We determine the biaxial strain in the (010) plane at which Mg3Zn5Se7S (Pm) attains a volume per atom of 23.513 Å³ to within 0.090 Å³, using PBE in VASP. The accessible settings are restricted to -3, -1.5, 0, +1.5 and +3 %.

Starting from +3 %, the calculation gives 25.303 Å³.

+1.5 % is chosen next because the value is too high and stretching a crystal usually gives it more volume. This run gives 24.810 Å³.

Drawing a straight line through the last two results points to about −2.4 %. The run at −3 %, closest to this, gives 23.499 Å³.

This value falls inside the tolerance, which concludes the search.